At which biaxial strain in the (0001) plane does the density of PdPt4 (R-3m) come to 19.58 g/cm³, within 0.02 g/cm³? Runs with EAM in LAMMPS were made to find out. No runs were possible between or beyond the listed settings, which were -0.8, 0, +0.8 and +1.6 %.

The run at 0 % came first and gave 19.71 g/cm³. The result up to this point was too high, and stretching a crystal usually lowers its density. The search therefore went on with +0.8 %, which gave 19.58 g/cm³. This was within the tolerance, and the search ended after two runs.